Among 13 crystals that contain oxygen, one with a density of 7.07 g/cm³, within 0.20 g/cm³, is sought. Each candidate gets its own PET-OMat-S calculation in UPET. Known mean atomic mass of each candidate:

| candidate | structure | mean atomic mass (u) |
|---|---|---|
| WSiO4 | F-43m | 45.99 |
| Ti2AlFeO6 | R-3 | 27.46 |
| AgO | I4_1/a | 61.93 |
| Nb3O7F | Cmmm | 37.25 |
| ZrHf2TiO8 | Cmmm | 52.01 |
| SiO2 | R32 | 20.03 |
| KBe2BO3F2 | R-3c | 17.10 |
| HfTi2VO8 | P2/m | 37.76 |
| Ba2FePbO6 | Fm-3m | 63.37 |
| Sr2MnFeO6 | P4/mmm | 38.20 |
| TaO2 | P4_2/mnm | 70.98 |
| Sr2MgOsO6 | Fm-3m | 48.58 |
| ZrMn2SnO6 | R3 | 41.58 |

Guide for the choice: in earlier results for crystals that contain oxygen, mean atomic mass and density mostly rise together, a higher mean atomic mass with a higher density. The search begins with ZrMn2SnO6, whose density is 5.56 g/cm³. To raise the result, the next crystal has a higher mean atomic mass: ZrHf2TiO8, at 52.01 u. Its calculation gives 7.04 g/cm³. This is the crystal sought, and the search ends.